Out of 12 crystals of three elements, we want the one with a density of 5.556 g/cm³, within 0.300 g/cm³. Calculations use PBE in VASP and treat one candidate at a time.

The table lists the mean atomic mass of the candidates, which is known in advance.

| candidate | structure | mean atomic mass (u) |
|---|---|---|
| MgCd3O4 | P3m1 | 53 |
| MgNiO2 | P3m1 | 29 |
| VMoSe5 | I4mm | 77 |
| Ta2CoW | Heusler | 151 |
| Hf2AlNi2 | P4/mbm | 100 |
| TaCrN2 | Pmm2 | 65 |
| SiGeC14 | Imm2 | 17 |
| HfTeS | F-43m | 113 |
| TaVTe8 | P422 | 125 |
| In3CuSn | Cm | 105 |
| CuAg2Sn | Pmm2 | 99 |
| RbNiF3 | P6_3/mmc | 40 |

For crystals of three elements, earlier results suggest a simple rule: a higher mean atomic mass usually means a higher density. We let this rule steer the search.

Starting with MgNiO2, we find a density of 5.042 g/cm³. As the value falls short of the target, the next candidate is chosen with a higher mean atomic mass. This is RbNiF3 (40 u), which yields 3.990 g/cm³. Against the expected trend, RbNiF3 takes us further from the target. The mean atomic mass alone does not decide the outcome, and we go on. As the value falls short of the target, the next candidate is chosen with a higher mean atomic mass. This is MgCd3O4 (53 u), which yields 5.566 g/cm³. This crystal matches the target of 5.556 g/cm³, and the search ends after three runs.